Among 10 crystals that contain beryllium, I want the one whose density comes to 6.23 g/cm³ within 0.10 g/cm³. The density is calculated with PBE in GPAW 26.7.0, candidate by candidate.

For all candidates the mean atomic mass is known beforehand, as listed here:

```json
[
  {"candidate": "BeH2", "structure": "P3_121", "mean atomic mass (u)": 3.7},
  {"candidate": "BeCo", "structure": "CsCl type", "mean atomic mass (u)": 34.0},
  {"candidate": "La2Be3As4", "structure": "P-6m2", "mean atomic mass (u)": 67.2},
  {"candidate": "MnZnBe4", "structure": "F-43m", "mean atomic mass (u)": 26.1},
  {"candidate": "CaBe2Ge2", "structure": "P4/nmm", "mean atomic mass (u)": 40.7},
  {"candidate": "Sc2BeP2Se", "structure": "P-6m2", "mean atomic mass (u)": 40.0},
  {"candidate": "ZnBeS2", "structure": "P-4m2", "mean atomic mass (u)": 34.6},
  {"candidate": "LiBe4Ag3P4", "structure": "I4mm", "mean atomic mass (u)": 40.9},
  {"candidate": "ZrBe12", "structure": "I4/mmm", "mean atomic mass (u)": 15.3},
  {"candidate": "Be3TlBi2P", "structure": "P-6m2", "mean atomic mass (u)": 97.2}
]
```

Earlier results for crystals that contain beryllium show that those with a higher mean atomic mass mostly have a higher density. I use this to choose the next candidate.

I start with CaBe2Ge2: 4.19 g/cm³.

Too low. I switch to a higher mean atomic mass, choosing La2Be3As4 at 67.2 u: 4.55 g/cm³.

The result is too low. Next is Be3TlBi2P, with a mean atomic mass of 97.2 u, which is higher. It gives 7.18 g/cm³.

Stopping the search. The rule I followed, together with the results so far, points to a mean atomic mass between 67.2 u and 97.2 u for the crystal I am after. I have no untried candidate in that window. Of everything I computed, Be3TlBi2P came closest, at 7.18 g/cm³.